# Screening crystals that contain niobium for a target elastic constant C11

We sought, among 11 crystals that contain niobium, a crystal with an elastic constant C11 of 385.88 GPa to within 9.00 GPa. Candidates were calculated one after another with MACE-MPA-0 using MACE 0.3.16. Values of the volume per atom from earlier calculations are collected for all candidates in the following table.

```
candidate,structure,volume per atom (Å³)
TiNbO4,P-42_1m,11.5
HfTa2NbAl2Co6,P3m1,13.5
Ba2LaNbCu2O8,P4/mmm,14.1
Nb5C6,P6_3/mcm,12.1
LaScTaNbO8,I-4,12.9
Nb4VSi,P4/mcc,16.9
TiNbRh4,F-43m,15.5
Nb4VN5,I4/mmm,10.6
Hf3Nb3Si2,R32,17.5
TiNbSe4,P-4m2,21.4
Nb2VCN2,I4/mmm,10.6
```

Among crystals that contain niobium, a larger volume per atom has mostly been found together with a lower elastic constant C11 in earlier results, and the selection of candidates was guided accordingly.

The first candidate, Nb4VSi, gives an elastic constant C11 of 184.75 GPa. With the value below the target, the search moved to TiNbO4, a crystal with a smaller volume per atom (11.5 Å³), which gives 250.84 GPa. As the result falls short of the target, we turned to a crystal with a smaller volume per atom, namely Nb4VN5 (10.6 Å³), which yields 387.44 GPa. As this value matches the target within the tolerance, the search ends with this crystal, after three runs in total.